## Which of the crystals that contain antimony has the wanted maximum zone-centre phonon frequency without LO shift?

The question is which of 15 crystals that contain antimony has a maximum zone-centre phonon frequency without LO shift of 190.7 cm⁻¹, within 20.0 cm⁻¹. It is answered by calculating the maximum zone-centre phonon frequency without LO shift of the candidates one by one, with PET-OMat-S in UPET.

Before the search is started, the known values of mean nearest-neighbour distance for the candidates are listed, taken from earlier calculations.

| candidate | structure | mean nearest-neighbour distance (Å) |
|---|---|---|
| Ga3BSbP3 | P3m1 | 2.3161 |
| Al4Ga2SbAs5 | P3m1 | 2.5048 |
| BiSbO4 | Cmmm | 2.0742 |
| SrHfSb2 | R-3m | 3.0397 |
| Al2InSb2As | P3m1 | 2.6214 |
| Al4BiSb3 | Cm | 2.7089 |
| Al2SbAs | R3m | 2.5413 |
| Al2GaSbN4 | P3m1 | 1.9560 |
| Ba2TiMnSb4 | I-4m2 | 3.0648 |
| Rb6SbPTe8 | Amm2 | 3.0055 |
| Ca6BiSbN2 | Fm-3m | 2.6508 |
| Mg2CdCu3Sb4 | P-42m | 2.7013 |
| Ga2InAuSb4 | Pmm2 | 2.7131 |
| Sn3Sb4 | P6_3/m | 2.9204 |
| Cd2SbBr | R-3m | 3.0177 |

In earlier results for crystals that contain antimony, crystals with a larger mean nearest-neighbour distance mostly showed a lower maximum zone-centre phonon frequency without LO shift. Candidates are therefore picked with this trend in mind.

The calculation is first made for Ga3BSbP3, giving 571.1 cm⁻¹.

The result lies above the target. For this reason SrHfSb2 is taken next, as its mean nearest-neighbour distance is larger (3.0397 Å). A value of 139.2 cm⁻¹ is obtained.

A straight line through the last two results puts the target at a mean nearest-neighbour distance of about 2.9534 Å. Of the remaining candidates, Sn3Sb4 comes nearest, with 2.9204 Å, and gives 163.0 cm⁻¹.

The next candidate is chosen with a straight line through the last two results, which meets the target at a mean nearest-neighbour distance of about 2.7816 Å. This is closest to Ga2InAuSb4 (2.7131 Å), which gives 203.0 cm⁻¹.

Since the result is close enough to the target, 190.7 cm⁻¹, this crystal is taken as the answer.